The density of HfS3 (P2_1/m) should come to 5.92 g/cm³, within 0.03 g/cm³. I search over the biaxial strain in the (001) plane, with LDA in SIESTA 5.4.2. Runs are possible at 0, +1.5, +3 and +4.5 % only.

I begin with 0 % and get 5.99 g/cm³.

So far the result is too high. I know that stretching a crystal usually lowers its density. That points to +3 %, and there I got 5.75 g/cm³.

The last two points, joined by a straight line, put the target near +0.9 %. Closest available: +1.5 %. It gives 5.86 g/cm³.

The search ends without a match. 0 % and +1.5 % are neighbouring settings whose results bracket 5.92 g/cm³, yet both miss the tolerance. I keep +1.5 % as the closest, at 5.86 g/cm³. Interpolating linearly, 5.92 g/cm³ would be reached at about +0.8 %.